# Screening of crystals that contain titanium by formation energy

Among 11 crystals that contain titanium, the one with a formation energy of -0.7822 eV/atom, within 0.1000 eV/atom, was sought. The formation energy was calculated for one candidate at a time with r2SCAN in VASP 6.6.1.

Earlier calculations have provided the mean nearest-neighbour distance for each candidate. These values are given below.

| candidate | structure | mean nearest-neighbour distance (Å) |
|---|---|---|
| Ti2SnPb3O9 | Cmmm | 2.10 |
| Ti3Si2 | P4/mbm | 2.50 |
| LaTiO3 | P3m1 | 2.17 |
| LaTiAlGeO6 | F-43m | 2.05 |
| TiSiGe | Fdd2 | 2.58 |
| TiAl | R-3m | 2.86 |
| Ti2AlBiO6 | P4/mmm | 2.10 |
| HfTi2NbSi8 | Pm | 2.51 |
| ZrTiSnPb3O9 | Pm | 2.07 |
| Ba2HfTiO6 | P4mm | 2.15 |
| TiSnO4 | P312 | 1.83 |

For crystals that contain titanium, earlier results indicate that the formation energy is mostly higher where the mean nearest-neighbour distance is larger. This was taken into account when the candidates were chosen.

For ZrTiSnPb3O9, the first candidate, the calculation gave -2.3169 eV/atom. As the value fell short of the target, Ti3Si2, whose mean nearest-neighbour distance is larger at 2.50 Å, was calculated next and gave -0.8027 eV/atom. This crystal is thus the one that was looked for, and no further candidates were calculated.